At which pressure does the shortest interatomic distance of ZnGeP2 (chalcopyrite) reach 2.321 Å, within 0.003 Å? To answer this, calculations with PBEsol in the unnamed code are run at several settings. A run is possible at each of -1, 0, 0.3, 0.7, 1.5, 3, 5, 7.5 and 10 GPa, and these are the only settings we can use.

A first calculation at 0 GPa returns 2.334 Å.

The result up to this point is too high. It is known that pressure usually brings the atoms closer together, so the setting has to be shifted accordingly, and with 3 GPa the calculation gives 2.310 Å.

Drawing a straight line through the two latest results, we expect the target near 1.62 GPa. We therefore run at 1.5 GPa, the closest setting available, and obtain 2.321 Å.

The result is close enough to the target value of 2.321 Å to fall within the tolerance, and the search is complete after three runs.